This search looks for the biaxial strain in the (110) plane that brings the volume per atom of ZrV2H4 (I4_1/a) to 8.50 Å³ within 0.02 Å³. All runs use PBE in GPAW. At present, the calculations can be carried out at 0, +1.2, +2.4 and +3.6 % only.

At 0 %, the first result is 8.38 Å³. So far the result is too low. It is known that stretching a crystal usually gives it more volume. Following this, the search moves to +1.2 % and obtains 8.49 Å³. This lies within the tolerance, so the search ends here.